### Search over pressure for a chosen volume per atom of RbNaO (P4/nmm)

Calculations with WC in SIESTA 5.4.2 are used to find the pressure at which RbNaO (P4/nmm) has a volume per atom of 19.87 Å³, within 0.20 Å³. Runs are available only at the following settings: 0, 1.5, 3 and 6 GPa.

The initial run is made at 0 GPa and gives 22.20 Å³.

It is known that pressure lowers the volume per atom. As the value so far is too high, 1.5 GPa is the appropriate next setting. It yields 20.77 Å³.

The last two runs define a straight line that meets the target at about 2.4 GPa. The nearest possible setting, 3 GPa, yields 19.76 Å³.

This value is close enough to the target, and the search stops here.